Search over biaxial strain in the (0001) plane for a target volume per atom of LiI (wurtzite)

Calculations with PBEsol in SIESTA were used to find the biaxial strain in the (0001) plane giving LiI (wurtzite) a volume per atom of 32.342 Å³, within 0.030 Å³. The set of settings was fixed in advance at -2.25, -1.5, -0.75 and 0 %, so runs could be made at these values only.

At 0 %, the first run gave 32.734 Å³. Because stretching a crystal usually gives it more volume and the value so far was too high, the setting −1.5 % was tried next. It gave 32.323 Å³. That met the target of 32.342 Å³ within the tolerance, so the search stopped. Interpolating between the runs gave about −1.431 % for exactly 32.342 Å³.